Screening crystals of space group P3m1 for a target transverse speed of sound

Goal: a transverse speed of sound of 5.20 km/s, within 0.10 km/s, among 13 crystals of space group P3m1. One candidate per run, calculated with PBEsol in VASP.

The table lists the volume per atom for each candidate, taken from earlier calculations.

| candidate | volume per atom (Å³) |
|---|---|
| AlB2As3 | 16.414 |
| Zn3Te2S | 24.960 |
| Zn3BeS4 | 17.993 |
| MgCd5Te4Se2 | 32.021 |
| Zn2SeS | 20.813 |
| ScAlGaN3 | 9.653 |
| BaAlSiH | 20.500 |
| NbCrC | 11.672 |
| AlGaIn2As4 | 25.457 |
| MgHg2S3 | 24.482 |
| MgCdHgS3 | 24.249 |
| CuAgRhIr | 14.008 |
| ScGaAsP | 24.245 |

For crystals of space group P3m1, the transverse speed of sound is mostly lower where the volume per atom is larger, according to earlier results. The next candidate is chosen on this basis.

ScGaAsP comes first and gives 1.81 km/s. The result lies below the target, so the search moves to a smaller volume per atom. ScAlGaN3, at 9.653 Å³, gives 5.20 km/s. This crystal is the one sought, and the search ends.